The question is which of 9 films with (010) faces has a surface energy of 1.424 J/m², within 0.080 J/m². We calculate the surface energy one candidate at a time with LDA in CP2K 2026.2.

For each candidate, the mean nearest-neighbour distance from earlier calculations is listed below.

```
candidate        crystal structure    film  mean nearest-neighbour distance (Å)
ZrTiMo2C4(010)                C2/m   7.7 Å                                2.065
Ni2SiGe(010)                P2_1/m   5.0 Å                                2.236
Cd2HgTe2S(010)                Imm2   8.9 Å                                2.624
TiMo2S4(010)                  C2/m   6.3 Å                                2.324
Al2In2BAs5(010)                 Cm   6.0 Å                                2.318
SnSiO4(010)                   Cmmm  16.1 Å                                1.828
BiSbTe2S(010)                   Pm  10.5 Å                                2.715
TiSi(010)                     Cmmm  16.4 Å                                2.598
ZrNiSi2(010)                Pmn2_1  11.3 Å                                2.395
```

For films with (010) faces, earlier results point to a trend: as the mean nearest-neighbour distance goes up, the surface energy mostly goes down. So a larger mean nearest-neighbour distance suggests a lower surface energy, and we pick accordingly.

First up is ZrTiMo2C4(010), with a surface energy of 3.447 J/m². Since the value is too high, we try Cd2HgTe2S(010), which has a larger mean nearest-neighbour distance of 2.624 Å. Result: 0.309 J/m². A linear estimate from the last two points lands at about 2.425 Å for mean nearest-neighbour distance. The closest remaining candidate is ZrNiSi2(010) (2.395 Å), which gives 2.426 J/m². The straight line through the two most recent results hits the target at about 2.503 Å in mean nearest-neighbour distance. Nearest remaining is TiSi(010), at 2.598 Å, giving 1.494 J/m². This is the crystal we were looking for, so the search stops after four runs.